The question is which of 11 crystals of four elements has a mean nearest-neighbour distance of 2.1875 Å, within 0.0300 Å. The mean nearest-neighbour distance is calculated for one candidate at a time with PBE in CP2K.

Known in advance, the mean atomic mass of the candidates is shown below.

| candidate | structure | mean atomic mass (u) |
|---|---|---|
| Al8CoNiIr2 | C222 | 60 |
| Mg2HfTiO6 | R3 | 37 |
| YScAl2N4 | R-3m | 30 |
| BaTi3Pb2O9 | Cmmm | 56 |
| Si2As3PO14 | P1 | 27 |
| LiNiSe2S2 | P2/m | 48 |
| KIn2SbC | P4mm | 81 |
| MnCo2RuPb2 | P-3m1 | 115 |
| Cs2Cd3P2Se | P6/mmm | 93 |
| Sr2ZrGeO6 | C2/m | 44 |
| Ti3CoSi3Ge | Pm | 45 |

Earlier results for crystals of four elements show that those with a higher mean atomic mass mostly have a larger mean nearest-neighbour distance, and this guides the choice.

First in line is Mg2HfTiO6, whose mean nearest-neighbour distance is 1.9798 Å. This is too low, so a crystal with a higher mean atomic mass is next: BaTi3Pb2O9, with 56 u. It gives 2.1584 Å. Thus the crystal being looked for is found after two runs.